This search looks for the pressure that brings the volume per atom of Y2O3 (P-3m1) to 13.284 Å³, within 0.040 Å³, using PBE in VASP 6.6.1. Possible settings: 0, 2.5, 5 and 10 GPa only.

A first calculation at 10 GPa yields 12.892 Å³. Current result too low, and pressure lowers the volume per atom, so the search moves to 5 GPa. Result: 13.291 Å³. The search ends with this run, as the result lies within the tolerance. Exactly 13.284 Å³ would need about 5.09 GPa, interpolated between the runs.